PBEsol calculations in VASP 6.6.1 locate the share of Zn replaced by Hg that gives ZnCdTe2 (I-42d) a band gap of 0.380 eV, within 0.040 eV. The setup permits calculations at 0, 25, 50 and 100 % and at no other settings.

The first run, at 25 %, gives 0.595 eV. That is too high, and one run does not show which way to go, so the second run uses 100 %. It gives 0.000 eV. From the last two runs, a linear estimate gives about 52 %. The closest setting is 50 %, and it gives 0.367 eV. The run at 50 % returns 0.367 eV, which meets the target of 0.380 eV. We stop after three runs.